At what strain along [11-20] under uniaxial stress does BaTiF6 (R-3m) reach a volume per atom of 14.32 Å³, to within 0.01 Å³? Calculations with PBEsol in SIESTA can settle this. Only the following settings are available for the runs: -1.2, 0, +1.2 and +2.4 %.

Starting at 0 %, the run gives 14.22 Å³. The value so far is too low. Since stretching a crystal usually gives it more volume, the next setting to try is +1.2 %, and that gives 14.31 Å³. The run at +1.2 % gives 14.31 Å³, which meets the target of 14.32 Å³. In all, that was two runs.